The question is which of 12 crystals that contain lithium has a minimum direct gap of 1.44 eV, within 0.20 eV. The minimum direct gap is calculated for one candidate at a time with PBE+D3(BJ) in GPAW. The geometries were not optimized with the present method. They had been relaxed with PBEsol in advance.

Values of mean atomic mass, already available for each candidate, are as follows.

```
candidate,structure,mean atomic mass (u)
LiI,rock salt,67
LiAlS2,Pmmm,25
KLi2AsO4,I-42m,24
LiNO3,R-3c,14
LiGaS2,P-3m1,35
Li2SnPbI6,P4/mmm,110
LiBiO3,R-3c,53
LiCu3O2,R-3m,38
Li2CdSnSe4,I-42m,70
NaLiHgTe2,P-4m2,97
Li8SiO6,P6_3cm,12
LiAlH4,I4_1/a,6
```

Earlier results show a trend for crystals that contain lithium: those with a higher mean atomic mass mostly have a smaller minimum direct gap. Candidates are chosen with this in mind.

The search starts with LiNO3, for which the calculation gives 3.45 eV. To bring the result down, a candidate with a higher mean atomic mass is needed. The next calculation is for LiBiO3, with a mean atomic mass of 53 u, and gives 0.65 eV. A linear estimate through the last two points indicates a mean atomic mass of about 42 u for the target. The remaining candidate nearest to this is LiCu3O2, at 38 u, which gives 1.29 eV. With this result inside the tolerance, the search identifies this crystal as the one sought.